At what biaxial strain in the (0001) plane is the Fermi velocity of BaGaAg2 (R-3m) 5.297 ×10⁵ m/s, to within 0.020 ×10⁵ m/s? We find out with PBEsol calculations in VASP. Runs are possible only at 0, +0.5, +1 and +1.5 %.

The first run, at 0 %, gives 5.630 ×10⁵ m/s. The first run sits at an end of the available range, and its value is too high. This leaves settings on one side only. The next run uses +0.5 % and gives 5.517 ×10⁵ m/s.

A straight line through the last two runs reaches the target near +1.47 %. The nearest available setting is +1.5 %, which gives 5.287 ×10⁵ m/s. This meets the target of 5.297 ×10⁵ m/s within the tolerance, and the search stops.

In order of execution, the runs are as follows.

| strain (%) | mean Fermi velocity (×10⁵ m/s) |
|---|---|
| 0 | 5.630 |
| 0.5 | 5.517 |
| 1.5 | 5.287 |